We searched 9 crystals of space group R3m for one with a minimum optical phonon frequency of 46.74 cm⁻¹, within 3.00 cm⁻¹, calculating the minimum optical phonon frequency of each candidate in turn with PBEsol in VASP. Before the search, the mean atomic mass of every candidate was already known. The values are listed here.

| candidate | mean atomic mass (u) |
|---|---|
| BaAsH | 71.1 |
| AlInSbN | 69.4 |
| Si7Sn | 39.4 |
| KNO3 | 20.2 |
| YAlAsP | 55.4 |
| B2CS | 16.4 |
| Ge2TeS | 76.2 |
| Al2GaIn2Sb5 | 96.2 |
| Zn3Be2Se2S3 | 46.8 |

Previous results for crystals of space group R3m pointed to a lower minimum optical phonon frequency in those with a higher mean atomic mass, and this served as the guide for the search.

The search began with Si7Sn. Its minimum optical phonon frequency was calculated as 59.24 cm⁻¹. That was too high, so a crystal with a higher mean atomic mass came next: Zn3Be2Se2S3, whose mean atomic mass was 46.8 u. It gave 47.95 cm⁻¹. With this result close enough to 46.74 cm⁻¹, the search among the crystals was complete.